### Crystals that contain germanium: selection of a crystal with a given transverse speed of sound

The aim is to identify which of 11 crystals that contain germanium has a transverse speed of sound of 2.8 km/s, within 0.1 km/s. The transverse speed of sound is calculated for one candidate at a time with MACE-MPA-0 in MACE.

The table below lists the mean nearest-neighbour distance of the candidates, as determined in earlier calculations.

```
candidate,structure,mean nearest-neighbour distance (Å)
Pt3IrSi2Ge2,Pm,2.472
Co7PtSiGe7,Cm,2.342
SiGe2SnO8,Pmmn,1.864
KLaGeO4,P4/nmm,2.126
Si3Ge5Sn2C10,C2,1.984
Ge3Te2S,I4/mmm,2.804
SiGe,zinc blende,2.416
Ni2Pd4Ge2Sn,Pm,2.493
ZnGe3O4,Cmmm,2.282
Pd2SiGe,P2_1/m,2.480
Sc2GeSnO7,Cm,1.893
```

For crystals that contain germanium, earlier results indicate that the transverse speed of sound is mostly lower where the mean nearest-neighbour distance is larger. The candidates are chosen on this basis. SiGe2SnO8 was calculated first and yielded 4.6 km/s. Since the value was above the target, Pd2SiGe was tried next, with a larger mean nearest-neighbour distance of 2.480 Å. The result was 2.4 km/s. A straight line through the last two results put the target at a mean nearest-neighbour distance of about 2.368 Å. Of the remaining candidates, Co7PtSiGe7 came nearest (2.342 Å) and gave 2.8 km/s. This is within the tolerance of the target, so this crystal is the one sought, and the search was ended after three runs.